We ask at which pressure the volume per atom of Hg3PbTe3Se (P4/mmm) reaches 25.2 Å³, within 0.1 Å³, and answer this with PET-OMAD-S calculations in UPET 0.3.1. Runs are available at 0, 1.5, 3, 4.5 and 6 GPa and at no other settings.

A first run at 0 GPa returns 27.6 Å³. The value so far is too high. Since pressure lowers the volume per atom, the next run moved to 1.5 GPa, which gave 26.8 Å³. A straight line through the last two runs reaches the target at about 4.5 GPa. The nearest available setting is 4.5 GPa, which gives 25.7 Å³. From a straight line through the last pair of results, the target should be reached near 5.9 GPa. The nearest setting available to us is 6 GPa, and it yields 25.2 Å³. The result falls within the tolerance, so this setting is the one we keep.